## Finding the biaxial strain in the (0001) plane that gives MoTeSe (P-3m1) a wanted mean nearest-neighbour distance

The task in this entry is to find the biaxial strain in the (0001) plane at which the mean nearest-neighbour distance of MoTeSe (P-3m1) comes to 2.5760 Å, with a tolerance of 0.0010 Å. I use PBE+D3(BJ) in VASP. Only the settings -3.6, -2.4, -1.2 and 0 % are open to calculation.

At 0 % the result is 2.5967 Å. The value so far is too high. Since stretching a crystal usually moves its atoms apart, I move to -2.4 %, which gives 2.5822 Å. A linear estimate from the last two runs puts the target near -3.4 %. I run at -3.6 %, the closest available setting, and get 2.5757 Å. The result falls inside the tolerance, and I stop the search at this point.